The goal is the thickness of a film with (11-20) faces at which NbN (WC type) has a density of states near the Fermi level of 0.547 states/eV per atom, to within 0.001 states/eV per atom. Each run uses PBEsol in GPAW. Runs are possible only at 4.4, 5.9, 7.4 and 8.8 Å.

At 4.4 Å, the result is 0.895 states/eV per atom. The value from the first run is too high. That run used an extreme setting, so every remaining setting lies on one side. We try 7.4 Å next and get 0.550 states/eV per atom. That is closer, yet still short of the target. So we continue to 8.8 Å and get 0.547 states/eV per atom. The target is 0.547 states/eV per atom, and this result lies within the tolerance. We stop here.

The runs, in the order they were carried out, are collected here.

| thickness (Å) | DOS within 0.2 eV of the Fermi level (states/eV per atom) |
|---|---|
| 4.4 | 0.895 |
| 7.4 | 0.550 |
| 8.8 | 0.547 |